We look for the pressure at which AgInTe2 (I-42d) has a mean nearest-neighbour distance of 2.738 Å. A deviation of up to 0.004 Å is accepted. Each run is an r2SCAN calculation with VASP. Runs can be done at 0, 1, 2, 3 and 4 GPa and nowhere else. Any answer has to come from one of these settings.

The search begins at 0 GPa, with a result of 2.801 Å.

The search stands at a value that is too high. It is known that pressure usually brings the atoms closer together. Following that, the next setting is 2 GPa. It gives 2.758 Å.

A straight line through the last two points hits the target near 2.9 GPa. Running at 3 GPa, the closest setting, gives 2.740 Å.

That is close enough to 2.738 Å. We stop after three runs.

All runs from this page are collected here. They appear in the order they were made.

```
pressure (GPa)  mean nearest-neighbour distance (Å)
0                                             2.801
2                                             2.758
3                                             2.740
```